# Matching a target minimum direct gap within crystals of space group Pnma

I search 9 crystals of space group Pnma for a minimum direct gap of 1.952 eV ± 0.100 eV, calculating one candidate after another with PBEsol+D3(BJ) in GPAW 26.7.0. All calculations start from structures relaxed with PBE.

The mean atomic mass is already known for each candidate, as listed below.

```
candidate  mean atomic mass (u)
SrI2                     113.81
Bi2Te3                   160.15
BiSeCl                   107.80
Bi2Se3                   130.97
KNaTe                     63.23
BaCO3                     39.47
BiSbSe3                  113.53
CaCO3                     20.02
CsI3                     128.40
```

Earlier results for crystals of space group Pnma show that those with a higher mean atomic mass mostly have a smaller minimum direct gap. I use this to guide the choice. First, BaCO3: 4.218 eV. Above the target, so the next candidate should have a higher mean atomic mass. BiSeCl, at 107.80 u, gives 1.474 eV. That is too low, so I turn to a crystal with a lower mean atomic mass: KNaTe, at 63.23 u. It gives 1.866 eV. That puts it within the tolerance of the target, so this is the crystal sought, found after three runs.